**Progress report: searching crystals of space group P-3m1 for a chosen formation energy**

Which of the 10 crystals of space group P-3m1 reaches a formation energy of -0.665 eV/atom, within 0.060 eV/atom? We answer this by calculating candidates one at a time with r2SCAN in VASP.

Previous calculations supply the mean nearest-neighbour distance of each candidate. They are summarised in the following table.

| candidate | mean nearest-neighbour distance (Å) |
|---|---|
| HfTaN2 | 2.2514 |
| La2YCd3 | 3.2943 |
| Cd3SeS2 | 2.7573 |
| Zr4SeC2S | 2.4366 |
| Zn3P2 | 2.4597 |
| Cu2Rh | 2.5441 |
| Hf3Nb2SiN6 | 2.1411 |
| Sc2GaN3 | 2.1970 |
| Ge2PbS3 | 2.7596 |
| Ba3Ta2ZnO9 | 2.1676 |

We let earlier results guide the search. For crystals of space group P-3m1, those with a larger mean nearest-neighbour distance have mostly shown a higher formation energy.

For the first candidate, Zr4SeC2S, the result is -1.509 eV/atom.

Too low. We therefore moved to a larger mean nearest-neighbour distance and took Cd3SeS2, with 2.7573 Å. It yields -0.684 eV/atom.

With this value inside the tolerance, the search is complete and this crystal is the answer.